## Crystals of space group R3 that contain oxygen screened for a given band gap

This search looked among 11 crystals of space group R3 that contain oxygen for one with a band gap of 2.5 eV, within 0.1 eV, calculating one candidate after another with vdW-DF-cx in SIESTA. Values of the formation energy from earlier calculations are given below for all candidates.

| candidate | formation energy (eV/atom) |
|---|---|
| Li2WSnO6 | -2.15 |
| Al3GaO6 | -2.90 |
| Li2HfWO6 | -2.78 |
| AlGaIn2O6 | -2.12 |
| ScGa2InO6 | -2.36 |
| Li2ZrWO6 | -2.76 |
| Al2GaInO6 | -2.47 |
| TiIn3O6 | -2.02 |
| Li2TiWO6 | -2.69 |
| ScAlGaInO6 | -2.64 |
| LaYScAlO6 | -3.63 |

The candidates were ordered using earlier results for crystals of space group R3 that contain oxygen: in those, a higher formation energy mostly meant a smaller band gap.

The first candidate was Al3GaO6, with a band gap of 4.5 eV.

Since the value exceeded the target, Li2WSnO6, with its higher formation energy of -2.15 eV/atom, was taken next, giving 2.5 eV.

The target was met by Li2WSnO6, at 2.5 eV, after two runs.